The question was at which biaxial strain in the (0001) plane the density of TiSiC2 (P6_3mc) would reach 3.66 g/cm³, within 0.01 g/cm³, and we answered it with PBEsol calculations in VASP. Only the settings -3, -2, -1 and 0 % are admissible for the calculations.

To begin with we ran at 0 %, and the result was 3.59 g/cm³. Since stretching a crystal usually lowers its density, and our value was too low, we went to -2 % next. It came out at 3.67 g/cm³. This was close enough to 3.66 g/cm³, so no further runs were needed.